Among 16 crystals that contain tin, the one with a maximum zone-centre phonon frequency without LO shift of 297.50 cm⁻¹, within 10.00 cm⁻¹, is sought. Candidates are calculated one after another with r2SCAN, using GPAW. Values of mean nearest-neighbour distance from earlier calculations are available for all candidates and are given below.

```
candidate   structure  mean nearest-neighbour distance (Å)
Zn3Sn      Cu3Au type                               2.9218
Li2AuSn         F-43m                               2.8122
Si3Sn            P3m1                               2.4241
Li2AgSn         F-43m                               2.8379
SiGe2Sn         P-4m2                               2.4878
LiMgAgSn        F-43m                               2.8964
Si7Sn           I-42m                               2.3858
Li2CuSn         F-43m                               2.7168
YSn3       Cu3Au type                               3.3196
Si2Ge3Sn         Imm2                               2.4365
ZnSnAs2         I-42d                               2.5006
Si2GeSn           R3m                               2.4587
SrGaSnH          P3m1                               2.1896
LiMgAuSn        F-43m                               2.8740
Pt3Sn      Cu3Au type                               2.8513
Rb2SnCl6        Fm-3m                               2.6992
```

Among crystals that contain tin, earlier calculations indicate that those with a larger mean nearest-neighbour distance generally have a lower maximum zone-centre phonon frequency without LO shift, and the selection was made on this basis. The first candidate is Zn3Sn, with a calculated maximum zone-centre phonon frequency without LO shift of 152.06 cm⁻¹. The value falls short of the target. The next candidate therefore has a smaller mean nearest-neighbour distance: Li2CuSn, at 2.7168 Å, which gives 381.68 cm⁻¹. By a straight line through the last two points, the target corresponds to a mean nearest-neighbour distance of about 2.7920 Å. Li2AuSn, with 2.8122 Å, is the closest of the remaining crystals and gives 340.11 cm⁻¹. The straight line through the two latest results indicates a mean nearest-neighbour distance of about 2.9100 Å. Among those left, LiMgAgSn, at 2.8964 Å, is nearest. It yields 303.67 cm⁻¹. This crystal is therefore the one sought.